**Screening single layers for a target in-plane Young's modulus**

The target is an in-plane Young's modulus of 141 N/m, within 5 N/m, among 12 single layers. The in-plane Young's modulus is obtained for one candidate at a time from PET-MAD-S 1.6 calculations in UPET. Values of the mean nearest-neighbour distance, known from earlier calculations, are tabulated below for all candidates.

| candidate | mean nearest-neighbour distance (Å) |
|---|---|
| ZrS3 | 2.3359 |
| ZnCl2 | 2.4639 |
| Sn2Pb2Se3S | 2.6998 |
| CaSnI2F2 | 2.7066 |
| NbSnS4 | 2.4966 |
| Si3GeC4 | 1.7940 |
| GeC | 1.8600 |
| ZnHgCl4 | 2.5053 |
| BP | 1.8419 |
| GeSnTe4 | 2.8652 |
| Al2TeSe | 2.5225 |
| NbS2I2 | 2.4909 |

Within single layers, earlier results show a lower in-plane Young's modulus mostly accompanying a larger mean nearest-neighbour distance, which guides the selection.

The first crystal calculated is NbSnS4, with the result 61 N/m.

The result lies below the target. Moving to a smaller mean nearest-neighbour distance, the next candidate is GeC, at 1.8600 Å, and it gives 144 N/m.

This identifies the crystal sought, after two runs.